Search among crystals that contain magnesium for a crystal with a given formation energy

The question is which of 10 crystals that contain magnesium has a formation energy of -0.52 eV/atom, within 0.10 eV/atom. I calculate the formation energy for one candidate at a time with r2SCAN in VASP 6.6.1.

Before starting, I collect the known mean nearest-neighbour distance of each candidate from earlier calculations in a table.

```
candidate             mean nearest-neighbour distance (Å)
Mg4ScAlO7 (P6_3/mmc)                                 1.94
Mg2ZnCd5O8 (Cm)                                      2.04
MgAg2SiTe4 (I-4)                                     2.64
MgAu2 (I4/mmm)                                       2.82
MgP4 (P2_1/c)                                        2.26
K3Mg2CdF9 (P-3m1)                                    2.17
MgZn2BeTe4 (P3m1)                                    2.60
MgZn3SeS3 (Pm)                                       2.37
MgPb2TeO6 (Fm-3m)                                    2.11
MgZnO2 (Pmc2_1)                                      1.96
```

In earlier results for crystals that contain magnesium, the ones with a larger mean nearest-neighbour distance have mostly shown a higher formation energy. This guides which candidate I try next.

1. I begin with MgAg2SiTe4 and obtain a formation energy of -0.34 eV/atom.
2. With the result above the target, I go to a smaller mean nearest-neighbour distance and calculate MgZn2BeTe4 (2.60 Å). It gives -0.61 eV/atom.

That matches the target of -0.52 eV/atom within the tolerance, and I stop after two runs.